The search for a given bulk modulus among crystals of space group Cm

Calculations with PET-OMAD-S in UPET are used to find, among 12 crystals of space group Cm, a crystal with a bulk modulus of 35.30 GPa, within 6.00 GPa. The candidates are treated one at a time. For each candidate, the volume per atom has been determined in previous calculations, as summarised in the table below.

```
candidate	volume per atom (Å³)
Ga3In3SbAs2P3	24.921
Al2Ga3Sb4As	27.498
HfTa6NbC4	13.864
Cd4Se3S	27.270
Sc3Ga2InN6	10.899
Cd6TeSe3S2	27.840
InB5Sb5As	19.209
In3Ag3Te5Se	25.392
Ga6As4PN	20.056
In2IBr	32.559
Al6SbAs4P	23.384
Mg2ZnHgTe4	32.256
```

The choice of candidates draws on earlier results for crystals of space group Cm, which indicate that a larger volume per atom mostly goes together with a lower bulk modulus.

1. As the first candidate, Cd4Se3S is calculated, yielding a bulk modulus of 52.75 GPa.
2. This value is too high, so a crystal with a larger volume per atom is considered next: Cd6TeSe3S2, whose volume per atom is 27.840 Å³. It gives 52.20 GPa.
3. To lower the result, a candidate with a larger volume per atom is selected, namely Mg2ZnHgTe4 (32.256 Å³). It yields 37.97 GPa.

The deviation from the target lies within the tolerance. This crystal is accordingly the one sought, found after three runs.